We want a crystal with a Grüneisen parameter of 0.677, within 0.010, from a list of 10 crystals of space group P-4m2. Method: PBEsol, program: Quantum ESPRESSO, one candidate per run. For a start, here is the shear modulus of each candidate from earlier calculations.

```
candidate  shear modulus (GPa)
Zn2SO                    35.11
MgZnSe2                  19.85
Ga2SbAs                  34.89
NbSiC2                   45.07
MgZnO2                   42.00
HgCdTe2                  13.55
MgZnTe2                  16.10
MgZnS2                   23.92
Be2SeS                   59.58
Cd2SeS                   16.25
```

Earlier work on crystals of space group P-4m2 suggests a rule of thumb: where the shear modulus is higher, the Grüneisen parameter is mostly larger too. We follow it here. The first run is Cd2SeS, giving 0.445. Below target. Next is Zn2SO, with a higher shear modulus (35.11 GPa). Result: 0.776. The linear estimate points to a shear modulus of about 29.47 GPa. Closest among the rest is Ga2SbAs, with 34.89 GPa. Result: 0.753. Since the value exceeds the target, the next candidate is MgZnS2, whose shear modulus is lower at 23.92 GPa. Its result is 0.588. After four runs, the search ends without a suitable crystal. By the guiding rule and what we've computed, its shear modulus should lie between 23.92 GPa and 34.89 GPa. No untried candidate does. The best we got was 0.753, for Ga2SbAs.